Target: mean nearest-neighbour distance of BaTe3 (P-42_1m) equal to 2.671 Å (tolerance 0.020 Å). Varied: share of Te replaced by S. Method: PBEsol, VASP. The permitted settings are 0, 33.3, 66.7, 83.3 and 100 %. No other values can be requested.

At 0 %, the first calculation yields 3.131 Å. 66.7 % is run second. The first run used an extreme setting and gave too high a value, which leaves only settings on one side. The value for 66.7 % is 2.676 Å. The result matches 2.671 Å within the tolerance. The search ends after two runs.